The task is to pick, from 13 crystals that contain aluminium, a crystal whose Debye temperature is 349 K, give or take 10 K. Each candidate is calculated in turn with PET-OMat-S+D3(BJ), using UPET.

The table below lists the mean nearest-neighbour distance of each candidate, known from earlier calculations.

```
candidate    structure  mean nearest-neighbour distance (Å)
AlGa4AsP4           Cm                                 2.37
AlGa4InSb6          R3                                 2.67
Al2AsP          Pmn2_1                                 2.38
Sc2AlIn3N6        P2/m                                 2.20
AlF3              R-3c                                 1.82
Al2GaAs3            Cc                                 2.45
AlInCu2O4         R-3m                                 1.90
AlP               R-3m                                 2.29
AlGaIn2As4       P-4m2                                 2.52
Al2InAsP2        I-4m2                                 2.42
Nb3Al3N8            Pm                                 1.90
Al3In2SbAs4        R3m                                 2.53
Al7Sb3As3P          P1                                 2.47
```

When we choose among the candidates, a pattern from earlier results helps. In crystals that contain aluminium, those with a larger mean nearest-neighbour distance mostly have a lower Debye temperature. We start with Al2AsP, whose Debye temperature comes out as 442 K. Since the value exceeds the target, the next candidate should have a larger mean nearest-neighbour distance. The calculation for Al3In2SbAs4, whose mean nearest-neighbour distance is 2.53 Å, gives 283 K. The last two results define a straight line, and that line meets the target at a mean nearest-neighbour distance of about 2.47 Å. Of the remaining candidates, Al7Sb3As3P, with 2.47 Å, is the best match. It gives 345 K. This falls within the tolerance, so the search is complete after three runs, and this crystal is our answer.